### A search over the biaxial strain in the (110) plane for a target strain normal to the plane in CoSi (P2_13)

The question here is at which biaxial strain in the (110) plane the strain normal to the plane of CoSi (P2_13) reaches 2.39 %, within 0.20 %. Calculations with PBEsol in VASP 6.6.1 answer it. Keep in mind that we can only run the calculations at -3, -1.5, +1.5 and +3 %, so the answer has to be one of those settings.

Starting at +1.5 %, the value is -1.08 %.

The current result is too low, and a crystal that is stretched in a plane usually gets thinner across it. Putting those two together, the next setting to try was -1.5 %. It gave 1.19 %.

A linear estimate from the last two runs suggests -3.1 %. I ran the nearest available setting, -3 %, and got 2.51 %.

That is within the tolerance, so the search stops here.

For reference, here is every run in the order it was done.

```
strain (%)  normal strain (%)
1.5                     -1.08
-1.5                     1.19
-3                       2.51
```